Among 15 crystals of space group P-6m2 that contain oxygen, we search for one with a bulk modulus of 16 GPa, within 4 GPa. Candidates are calculated one at a time with SevenNet-l3i5 in SevenNet.

The mean nearest-neighbour distance of each candidate is known from earlier calculations:

```
candidate	mean nearest-neighbour distance (Å)
Al2CuAuO4	1.94
HfZnIn2O6	2.06
Y2AlGaO6	1.98
Sc2AlInO6	2.01
Na2NbZnO4	2.05
AlGaIn2O6	1.98
Ti2S2O	2.24
Ti2Se2O	2.33
Al2TlCuO4	1.97
Na2VZnO4	1.98
Na2TaZnO4	2.04
Cs6IClO2	3.09
Sc2GaInO6	2.05
La2LuScO6	2.18
Sc2CdSnO6	2.07
```

In crystals of space group P-6m2 that contain oxygen, earlier results link a larger mean nearest-neighbour distance mostly to a lower bulk modulus. This trend guides which candidate comes next.

The bulk modulus of HfZnIn2O6, the first candidate, comes out as 146 GPa.

To lower the result, Cs6IClO2 is chosen for its larger mean nearest-neighbour distance of 3.09 Å. It gives 14 GPa.

This is within tolerance of the target, 16 GPa, so this crystal is the one sought. The search took two runs.